Using r2SCAN in the unnamed plane-wave code, I searched for the strain along [001] under uniaxial stress that brings the uniaxial stress of In2Au (antifluorite) to −0.260 GPa, within 0.030 GPa. Runs can be done at -1, -0.5, +0.5 and +1 % and at no other setting.

The search began at −0.5 %, with a result of −0.113 GPa.

The value so far is too high. Since more stretching needs more tensile stress, I moved to −1 %, which gave −0.277 GPa.

Since this lies within the tolerance, no further runs were needed. The search took two runs in total.